The goal is to find the strain along [11-20] under uniaxial stress at which the density for GaBP2 (R3m) comes to 3.72 g/cm³, within 0.01 g/cm³. I ran PBEsol calculations in Quantum ESPRESSO 7.5 at several settings. The calculations can only be done at 0, +1.5, +3 and +4.5 %. Any answer has to come from that set.

I started at 0 % and got 3.79 g/cm³.

As the value is too high and stretching a crystal usually lowers its density, the search shifts to +3 %. That run gave 3.72 g/cm³.

Good enough, as it's inside the tolerance, and the search ends there.